Dependence of the band gap of Li2TaAsO6 (R3) on biaxial strain in the (0001) plane

Sought: the biaxial strain in the (0001) plane that gives Li2TaAsO6 (R3) a band gap of 4.447 eV ± 0.010 eV. Method: HSE06@PBE. Program: GPAW 26.7.0. Lattice parameters and atomic positions come from an earlier relaxation with PBE. Calculations are available only at -1.2, 0, +1.2 and +2.4 %.

Starting at 0 %, the value obtained is 4.385 eV. Too low, and with a single point the direction is undetermined. A second run at -1.2 % yields 4.445 eV. The deviation from the target 4.447 eV is within the tolerance, so the search stops here.